The aim here is to find the share of Sb replaced by As at which NbFeSb (half-Heusler) has a Young's modulus of 259 GPa, to within 3 GPa. The runs were done with PBEsol in VASP. Calculations are available only at the following settings: 0, 25, 50, 75 and 100 %.

Starting from 50 %, the first result is 242 GPa. This falls short of the target, but a single run cannot tell which way to go. A second run at 25 % gives 234 GPa.

Since the value moved away from the target, the next run was made at 100 %, on the other side. The result is 266 GPa. From the last two runs, a linear estimate places the target at about 84 %. At 75 %, the closest available setting, the result is 253 GPa. The search ends without a match. Settings 75 % and 100 % sit next to each other and bracket the target of 259 GPa, yet both miss it by more than the tolerance. Of the two, 75 % comes closest at 253 GPa, and linear interpolation puts the target at roughly 87 %.